We now ask at which strain along [100] under uniaxial stress the uniaxial stress of HfTiV2O8 (Cmm2) reaches 5.67 GPa, to within 0.70 GPa, and we answer this with calculations using MACE-MPA-0 in MACE 0.3.16. The only settings at which we can run the calculation are -2.4, -1.2, +1.2 and +2.4 %.

Our first run is made at +1.2 % and returns 2.95 GPa.

So far the result is too low. Physics tells us that more stretching needs more tensile stress, and following that hint we move to +2.4 %, where the value comes out at 5.87 GPa.

Since this is within the tolerance of the target, the search ends at this point.